**Searching crystals of space group R-3m for a target bulk modulus**

Using SIESTA 5.4.2 with LDA, we calculate the bulk modulus of 12 crystals of space group R-3m, one at a time, looking for a value of 138.89 GPa within 5.00 GPa.

The following table gives the volume per atom for each candidate, as found in earlier calculations.

\begin{tabular}{lr}
\hline
candidate & volume per atom (Å³) \\
\hline
InAuSe2 & 21.65 \\
CuPdO2 & 10.59 \\
InAgO2 & 14.35 \\
LiAu3O2 & 15.13 \\
CaPbSe2 & 26.54 \\
BeAu & 12.81 \\
CdPbSe2 & 24.78 \\
Sn2TeSe & 28.42 \\
Bi2Te2Se & 31.51 \\
LiAgCl2 & 17.73 \\
CaCN2 & 13.82 \\
Mg & 21.56 \\
\hline
\end{tabular}

For crystals of space group R-3m, previous calculations suggest that as the volume per atom rises, the bulk modulus tends to fall. We choose the next candidate on that basis.

1. The first candidate is Bi2Te2Se, whose bulk modulus comes out at 42.58 GPa.
2. The value lies below the target, and the next choice is therefore LiAgCl2, with a smaller volume per atom of 17.73 Å³. Its result is 48.31 GPa.
3. This is too low, so the next candidate should have a smaller volume per atom: BeAu, with 12.81 Å³. It gives 174.48 GPa.
4. The last two results, joined by a straight line, point to a volume per atom near 14.20 Å³. We therefore try InAgO2 (14.35 Å³), the nearest remaining candidate, and obtain 135.99 GPa.

This is the crystal we were looking for, so the search stops here.